We searched 12 crystals that contain tungsten for one with a density of states near the Fermi level of 0.52 states/eV per atom, within 0.01 states/eV per atom, calculating the density of states near the Fermi level of each candidate in turn with optB88-vdW in SIESTA. All structures used here had first been relaxed with PBE+D3(BJ). The table below gives the mean atomic mass of every candidate, which was known beforehand.

| candidate | mean atomic mass (u) |
|---|---|
| ReWTe2Se2 (P3m1) | 130.5 |
| TaWSe2S2 (P-6m2) | 97.8 |
| TaWSeS3 (P3m1) | 90.0 |
| TaWSe4 (P-6m2) | 113.4 |
| NbWSeS3 (P3m1) | 75.3 |
| VWS4 (P-6m2) | 60.5 |
| TaWTe2Se2 (P3m1) | 129.7 |
| NbWSe4 (Cm) | 98.8 |
| ReWSe4 (P-6m2) | 114.3 |
| PtWTe2Se2 (P3m1) | 132.0 |
| NbWSe2S2 (P3m1) | 83.1 |
| VWSeS3 (P3m1) | 68.3 |

Earlier results for crystals that contain tungsten showed that those with a higher mean atomic mass mostly had a higher density of states near the Fermi level, and this guided the choice of candidates. We started with NbWSeS3, which gave 0.46 states/eV per atom. The value fell short of the target, so the search turned to a crystal with a higher mean atomic mass, TaWSe2S2 at 97.8 u. The result was 0.45 states/eV per atom. Against expectation from the rule of thumb, the value for TaWSe2S2 moved away from the target, so other factors besides mean atomic mass played a part. The search was continued. Because the last result was too low, TaWTe2Se2, with a higher mean atomic mass of 129.7 u, was calculated next and gave 0.52 states/eV per atom. With this result close enough to 0.52 states/eV per atom, the search among the crystals was complete.